At what share of Re replaced by W does ReO3 (ReO3 type) have a volume per atom of 13.88 Å³, within 0.04 Å³? Calculations with MACE-MPA-0 in MACE 0.3.16 answer this. Runs exist for 0, 33.3, 66.7 and 100 % only.

The first run, at 66.7 %, gives 14.12 Å³. Too high, and with only one point the trend is unknown. A run at 0 % gives 13.62 Å³.

Drawing a straight line through the two latest results puts the target near 35 %. At 33.3 %, the nearest setting, the result is 13.86 Å³. Here the result is close enough to 13.88 Å³ to fall within the tolerance, which ends the search.